The task is to find, among 11 crystals of space group I-4 that contain selenium, a crystal whose density is 4.49 g/cm³ to within 0.03 g/cm³. Each candidate is calculated separately using MACE with MACE-MPA-0.

For every candidate I already have the mean atomic mass, given in this table.

| candidate | mean atomic mass (u) |
|---|---|
| ZnAl2Se4 | 62.2 |
| CdCu2SiSe4 | 72.9 |
| BaLiAgGeSe4 | 80.1 |
| Ag2GePbSe4 | 101.4 |
| ZnAlGaSe4 | 68.3 |
| ZnIn2Se4 | 87.3 |
| CaCu2SnSe4 | 75.2 |
| AlGaAg2Se4 | 78.5 |
| ZnGa2Se4 | 74.4 |
| AlCd2CuSe4 | 78.9 |
| MgZnCd2Se4 | 78.8 |

I used a trend from earlier results for crystals of space group I-4 that contain selenium. Those with a higher mean atomic mass mostly also have a higher density. The first candidate is Ag2GePbSe4, with a density of 5.64 g/cm³. Since the result is too high, I moved to ZnGa2Se4, whose mean atomic mass is lower at 74.4 u. The result is 4.87 g/cm³. Above target, so the next candidate is ZnAlGaSe4, with a lower mean atomic mass of 68.3 u. It gives 4.51 g/cm³. This is the crystal I was looking for, so the search ends after three runs.